This section searches 11 films that contain sulfur for an ionisation energy of 4.71 eV within 0.05 eV. Each candidate is calculated in turn with PBE in GPAW 26.7.0. For each candidate, the mean nearest-neighbour distance is already known from earlier calculations:

```
candidate        crystal structure                    film  mean nearest-neighbour distance (Å)
Na2Bi2TeS3(010)                 Cm                   6.3 Å                               2.6664
TaTlS3(010)                   Pnma                   5.3 Å                               2.3923
Li4SeS(11-20)                 R-3m                   4.2 Å                               2.4060
Rh4Ir2S9(0001)                   –  8 Å, Ir at the surface                               2.2803
Zn2SeS(10-10)               P6_3mc                  10.3 Å                               2.3330
ZnHgSeS(11-20)                 R3m                   4.1 Å                               2.3735
Pb3SeS2(11-20)               P-3m1                   8.6 Å                               2.7728
BiS2(001)                     C2/m                  13.2 Å                               2.4222
SnS2(001)                    Fd-3m                   7.9 Å                               2.5372
K2S3(100)                   Cmc2_1                  11.0 Å                               2.5221
MgS(001)                 rock salt                  12.9 Å                               2.5723
```

Earlier results establish a rule that holds for films that contain sulfur: as the mean nearest-neighbour distance rises, the ionisation energy mostly falls. This rule steers the search. The search starts at SnS2(001), whose ionisation energy is 6.00 eV. We continue with Pb3SeS2(11-20), whose mean nearest-neighbour distance is larger at 2.7728 Å, because the last result is too high. This yields 4.68 eV. The result matches the target within the tolerance, which identifies this crystal as the one sought.